Picking one of the films with (11-20) faces by its ionisation energy

Among 17 films with (11-20) faces, we looked for one with an ionisation energy of 6.375 eV, within 0.100 eV. The ionisation energy was calculated with r2SCAN in VASP, candidate by candidate.

Each candidate had a band gap from previous calculations. These values are listed below.

\begin{tabular}{lrrr}
\hline
candidate & crystal structure & film & band gap (eV) \\
\hline
GeSn4Te4Se(11-20) & R3m & 6.5 Å & 0.66 \\
NaCrS2(11-20) & R-3m & 8.8 Å & 0.45 \\
HgSe(11-20) & wurtzite & 4.4 Å & 1.67 \\
InSb(11-20) & wurtzite & 9.2 Å & 1.29 \\
CdGeO3(11-20) & R-3c & 7.9 Å & 1.50 \\
AlGaSbAs(11-20) & R3m & 6.3 Å & 0.36 \\
BaHfAs2(11-20) & R-3m & 4.0 Å & 1.30 \\
KLuS2(11-20) & R-3m & 8.0 Å & 3.02 \\
NaSbO3(11-20) & R-3 & 5.3 Å & 2.87 \\
MgZnSeS(11-20) & R3m & 8.0 Å & 3.11 \\
AlGa2As3(11-20) & P3m1 & 8.0 Å & 1.37 \\
MgCdSe2(11-20) & R-3m & 3.9 Å & 1.68 \\
Ge(11-20) & P6\_3/mmc & 4.0 Å, H-capped & 3.07 \\
ScAl3N4(11-20) & P3m1 & 6.4 Å & 3.04 \\
ZnCdSe2(11-20) & P3m1 & 8.3 Å & 2.21 \\
PbClF(11-20) & P6\_3/mmc & 6.4 Å & 3.77 \\
Cs2PtC2(11-20) & P-3m1 & 11.5 Å & 1.06 \\
\hline
\end{tabular}

For films with (11-20) faces, earlier data linked band gap and ionisation energy. A larger band gap mostly came with a higher ionisation energy. That guided which candidate we tried. We started with KLuS2(11-20). It gave 4.928 eV. The result was below the target. We chose PbClF(11-20), whose band gap was larger at 3.77 eV. It gave 6.457 eV. That was within the tolerance, so this crystal was the one sought. No more crystals were tried.